Finding a crystal with the wanted formation energy among crystals that contain phosphorus

Out of 10 crystals that contain phosphorus, I wanted one whose formation energy came to −0.338 eV/atom within 0.020 eV/atom. I ran PBE calculations in the unnamed plane-wave code, one candidate after another.

Values of volume per atom for all candidates were available from earlier calculations, as follows:

```
candidate,structure,volume per atom (Å³)
Al2In3P5,R3m,24.088
In3As2P,I-4m2,28.521
LiMgP,P-62m,15.904
AlGaIn3P5,Pm,24.103
Al2GaAsP2,Imm2,21.735
Al6Sb2As3P,P3m1,19.945
Al6SbAs3P2,Cm,23.547
ZrNiP2,P4/nmm,14.603
AlGa4P5,Imm2,20.876
In2SbP,Cm,31.116
```

Earlier results for crystals that contain phosphorus showed that those with a larger volume per atom mostly had a higher formation energy, so I used that to guide the choice.

1. The first candidate was Al2GaAsP2, and its formation energy came out as −0.524 eV/atom.
2. Too low, so I moved to a larger volume per atom and tried AlGaIn3P5, whose volume per atom is 24.103 Å³. The result was −0.334 eV/atom.

The result was within the tolerance, so the search among the crystals ended here after two runs.